## Identifying a crystal with a specified mean nearest-neighbour distance among crystals that contain phosphorus

Which of 13 crystals that contain phosphorus has a mean nearest-neighbour distance of 3.16 Å, to within 0.03 Å? To answer this, candidates are calculated one after another with PBE+D3(BJ), using Quantum ESPRESSO.

The mean atomic mass of each candidate is already known and is listed in the following table.

| candidate | mean atomic mass (u) |
|---|---|
| AlSbP2 (P-4m2) | 53 |
| Ba3BiP (P-6m2) | 130 |
| Au4PF (P-43m) | 140 |
| Al2PN (P-6m2) | 25 |
| AlB2P3 (P-6m2) | 24 |
| In2B2PN3 (P3m1) | 41 |
| AuBiPF (P3m1) | 114 |
| Al2PN (P-4m2) | 25 |
| GaAlP2 (P-4m2) | 40 |
| Hg2PBr (R3m) | 128 |
| Al4B4As3PN4 (P-6m2) | 29 |
| In2PBr (R3m) | 85 |
| AlB5P3N3 (C2) | 18 |

Within crystals that contain phosphorus, earlier results suggest that the mean nearest-neighbour distance is mostly larger where the mean atomic mass is higher. The candidates are chosen with this in mind. The search started from Al2PN (P-4m2), for which the calculated mean nearest-neighbour distance is 2.06 Å. Since the value falls short of the target, the next candidate was chosen with a higher mean atomic mass. This is Ba3BiP, at 130 u, and the result was 3.18 Å. This crystal meets the requirement, and the search is accordingly closed.